Here is the question. At which pressure does the density of CdSnO2 (P4mm) reach 6.992 g/cm³, within 0.030 g/cm³? We answer it with LDA calculations in CP2K. The catch is that runs exist for 0, 1.5, 3 and 4.5 GPa and for nothing in between.

The first run is at 0 GPa. It gives 6.732 g/cm³. The value came out too low. What we know is that pressure raises the density. So 3 GPa is the sensible next step. It gives 7.223 g/cm³.

Draw a straight line through the last two runs. It hits the target at about 1.6 GPa. The nearest setting we can use is 1.5 GPa, and it gives 7.003 g/cm³. That result falls inside the tolerance. The search ends here, with three runs in total.